To find where the electron affinity of Ge (P6_3/mmc) comes to 3.88 eV, within 0.01 eV, we vary the thickness of a hydrogen-capped film with (0001) faces and calculate each setting with r2SCAN in VASP 6.6.1. Only the settings 6.6, 9.9, 13.2 and 16.5 Å are available for calculation.

A first calculation at 16.5 Å yields 3.96 eV. The search starts at an extreme setting, and the value there is too high. That leaves only one direction to go. Setting 13.2 Å comes next and yields 3.94 eV. We continue in the same direction to 9.9 Å and obtain 3.89 eV. This one is within the tolerance, and the search finishes.